The question is at what isotropic strain the shortest interatomic distance of KBr (rock salt) equals 3.289 Å, give or take 0.006 Å. Each run is a PBEsol calculation in the unnamed code. Calculations can be done at -2.5, -2, -1.5, -1, -0.5, 0, +0.5, +1, +1.5, +2, +2.5 and +3 % and at no other setting.

We start at -1.5 % and get 3.225 Å. The value so far is too low. Since stretching the lattice lengthens the bonds, the next setting to try is 0 %. It gives 3.275 Å.

Drawing a straight line through the last two results gives roughly +0.42 %. The nearest setting we can use is +0.5 %, and it gives 3.291 Å. Good enough. The search is finished.